The volume per atom of ZrHfNi2Sn2 (R3m) is to be brought to 18.087 Å³, within 0.020 Å³. The required strain along [0001] under uniaxial stress is found by runs with LDA, done in GPAW 26.7.0. No settings other than -2, -1, 0, +1 and +2 % can be used for the runs.

The starting point is -2 %. There, 17.752 Å³ is found. -1 % is chosen next. The reason is that the current value is too low and stretching a crystal usually gives it more volume. The run at -1 % gives 17.832 Å³. A straight line through the last two runs reaches the target at about +2.2 %. The nearest available setting is +2 %. It gives 18.078 Å³. The result is close enough to 18.087 Å³, and the search is complete.